Which of 13 crystals of three elements has an electronic permittivity of 7.3, to within 0.1? The electronic permittivity is calculated with PBEsol in VASP, one candidate at a time. Each candidate has a known minimum direct gap from earlier calculations. They are as follows.

\begin{tabular}{lrr}
\hline
candidate & structure & minimum direct gap (eV) \\
\hline
La2MgS4 & spinel & 1.6 \\
Ca2NCl & R-3m & 2.2 \\
Mg4Se3S & Pm-3m & 1.9 \\
Hf2GeN4 & P2\_1/m & 1.6 \\
ZrSO & P-4m2 & 1.5 \\
Cs3RbCl4 & Im-3m & 5.0 \\
Si2SnO6 & C222 & 3.3 \\
K3SbO4 & I-43m & 2.8 \\
Zn3CdS4 & P-43m & 1.7 \\
YTaO4 & Cmmm & 2.7 \\
Li3NbO8 & I-42m & 2.4 \\
SiGeO4 & I4\_1/amd & 2.1 \\
TaGaO4 & P2/c & 3.6 \\
\hline
\end{tabular}

For crystals of three elements, earlier results link a larger minimum direct gap with a lower electronic permittivity in most cases. That trend steers the choice of candidate.

The first candidate is Hf2GeN4, with an electronic permittivity of 6.5.

Since the value is too low, ZrSO is chosen for its smaller minimum direct gap of 1.5 eV. Its result is 7.3.

That result meets the target of 7.3, and the search stops after two runs.